I ask which of 14 crystals that contain aluminium has an isotopically pure lattice thermal conductivity at 300 K of 21.21 W/(m K), within 3.00 W/(m K), and calculate the isotopically pure lattice thermal conductivity at 300 K one candidate at a time with PET-OMat-S+D3(BJ) in UPET. The transverse speed of sound of each candidate is known from earlier calculations and is listed in the table below.

```
candidate	transverse speed of sound (km/s)
Al5InAs6 (C222)	3.0
AlN (zinc blende)	6.2
AlAs (zinc blende)	3.3
AlGa2AsP2 (Cm)	3.4
Al5AsP4 (Imm2)	4.1
Al2InAsP2 (Imm2)	3.2
Al2InP2N (Imm2)	3.6
AlGaIn2Sb4 (P-4m2)	2.0
AlP (zinc blende)	4.5
Al2InSbP2 (Imm2)	2.8
Al3As2P (P3m1)	3.5
AlGaIn2As4 (P-4m2)	2.4
Al4Sb2AsP (I-42m)	3.0
ScAlIn2N4 (R3m)	4.2
```

Earlier results for crystals that contain aluminium show that those with a higher transverse speed of sound mostly have a higher isotopically pure lattice thermal conductivity at 300 K. I use this trend to guide the choice of the next candidate.

A first calculation for AlN yields 321.35 W/(m K). The result exceeds the target. I therefore choose AlGaIn2As4, whose transverse speed of sound is lower at 2.4 km/s, and obtain 15.69 W/(m K). The last two results, joined by a straight line, place the target at a transverse speed of sound of roughly 2.5 km/s. I take Al2InSbP2, whose transverse speed of sound of 2.8 km/s is closest, and obtain 13.00 W/(m K). The value for Al2InSbP2 runs against the expected trend, so I cannot rely on the transverse speed of sound alone. Since the value is too low, the next candidate should have a higher transverse speed of sound. I take Al5InAs6 (3.0 km/s), which yields 22.79 W/(m K). The value agrees with 21.21 W/(m K) within the tolerance, so this crystal is the answer to the search.